Finding the share of Ge replaced by Sn that gives SiGe3 (R3m) the wanted lattice parameter b

For SiGe3 (R3m), we search for the share of Ge replaced by Sn that gives a lattice parameter b of 4.38 Å within 0.02 Å, calculating each setting with vdW-DF-C09 in SIESTA. Keep in mind that calculations are available only at 0, 33.3, 66.7, 83.3 and 100 %, so the answer has to be one of these settings.

We start at 66.7 % and obtain 4.32 Å. The result falls short of the target. A second point is needed to see the trend, and at 33.3 % we find 4.16 Å. From the last two runs, a linear estimate gives roughly 79 %. The closest available choice is 83.3 %, where we find 4.39 Å. That is within the tolerance, which ends the search after three runs.

All runs discussed so far are collected below in the order in which they were made.

```
share replaced (%),b (Å)
66.7,4.32
33.3,4.16
83.3,4.39
```